The question is which strain along [110] under uniaxial stress brings the uniaxial stress of Al10CuPt4 (I4/mmm) to 0.5 GPa, with a tolerance of 0.1 GPa. It is answered with SevenNet-l3i5 calculations in SevenNet 0.13.0. Only the following settings can be computed: -2.4, -1.2, +1.2 and +2.4 %.

Starting at −1.2 %, the result is −0.4 GPa. The next run uses +2.4 % and gives 0.6 GPa. It was chosen because the value so far is too low and more stretching needs more tensile stress.

With this result the target of 0.5 GPa is met within the tolerance, after two runs in total. From interpolation between the calculated points, 0.5 GPa corresponds to roughly +2.04 %.